Adjustment of pressure to set the lattice parameter c of Sr2ZrO4 (I4/mmm)

The aim was to find the pressure at which the lattice parameter c of Sr2ZrO4 (I4/mmm) reached 12.343 Å, within 0.020 Å. This was answered with PBEsol calculations in VASP 6.6.1. The set of settings was fixed in advance at 0, 4, 8 and 12 GPa, so runs could be made at these values only.

The search began at 0 GPa, which gave 12.679 Å. So far the value had been too high. It is known that pressure usually shortens the lattice parameters. On that basis 4 GPa was chosen next, and it gave 12.557 Å. From the last two runs, a linear estimate pointed to about 11.0 GPa. At 12 GPa, the nearest setting available, the result was 12.350 Å. With 12.350 Å at 12 GPa, the target was reached. In all, three runs were made.

The following table lists the runs in the order they were made.

| pressure (GPa) | c (Å) |
|---|---|
| 0 | 12.679 |
| 4 | 12.557 |
| 12 | 12.350 |